Target: minimum direct gap of Cd6Te5Se (P31m) equal to 0.502 eV, within 0.004 eV. The biaxial strain in the (0001) plane needed is found from PBE+D3 calculations in CP2K 2026.2. Prior to these calculations, all structures had been relaxed with PBE. The available settings are limited to 0, +0.8, +1.6 and +2.4 %.

The first run is made at +2.4 %. Result: 0.450 eV. Since the first run, at the outermost setting, came out too low, the search is confined to the settings on one side of it. The next run, at +1.6 %, gave 0.502 eV. The result lies within the tolerance of the target, so the search was ended after two runs.